### A search among crystals that contain sulfur for a given band gap

The task is to identify which of 8 crystals that contain sulfur has a band gap within 0.05 eV of 0.58 eV, calculating the band gap with PBE+D3 in Quantum ESPRESSO 7.5 for one candidate at a time. Lattice parameters and atomic positions were fixed at the values from a PBE+D3(BJ) relaxation.

Already available is the mean atomic mass of every candidate, as shown below.

```
candidate    structure  mean atomic mass (u)
SiS2            P2_1/c                 30.74
GaBiCS             R3m                 80.69
Ga2In2SeS3        P3m1                 68.03
In2SeS           P-3m1                 85.17
SiS2              Pa-3                 30.74
Bi2Sb2Se3S3        R3m                 99.46
InAuSeS           P3m1                105.71
SiS2         CdI2 type                 30.74
```

Earlier results for crystals that contain sulfur show that those with a higher mean atomic mass mostly have a smaller band gap. This guides the choice of candidates.

Candidate 1, GaBiCS, yields 1.27 eV.

Since the value is above the target, the next candidate has a higher mean atomic mass: Bi2Sb2Se3S3 at 99.46 u, giving 0.32 eV.

Since the value is below the target, the next candidate has a lower mean atomic mass: In2SeS at 85.17 u, giving 0.58 eV.

The search therefore ends: this is the crystal sought.